For In2TeSe (single layer), the lattice parameter a depends on share of In replaced by Al. The aim is a value of 4.19 Å, within 0.01 Å. The calculations are done with r2SCAN in VASP 6.6.1. The settings at which a calculation may be performed are restricted to 0, 16.7, 50, 83.3 and 100 %.

A first calculation at 50 % gives 4.03 Å. Too low so far. One point cannot show the trend. The next run is at 100 %, and it gives 3.93 Å.

The value moved away from the target. The direction must change. A run at 16.7 % gives 4.14 Å. The value moved toward the target. It did not reach it. A run at 0 %, further in the same direction, gives 4.19 Å. The value is close enough to the target. No further runs are needed.

Here are all the runs described above. They are listed in the order they were made.

```
share replaced (%)  a (Å)
50                   4.03
100                  3.93
16.7                 4.14
0                    4.19
```